The aim here is a volume per atom of 17.307 Å³ for ScAl3 (Cu3Au type), accurate to 0.100 Å³, and the setting to vary is the pressure. All runs use PBE in GPAW. We should keep in mind that runs can only be made at the following settings: 0, 5, 10, 15 and 20 GPa.

We begin at 5 GPa and obtain 16.431 Å³. The value so far is too low. Since pressure lowers the volume per atom, the next setting should lie on the side this indicates, and so we take 0 GPa, which gives 17.302 Å³. This result is within the tolerance, so the search is finished.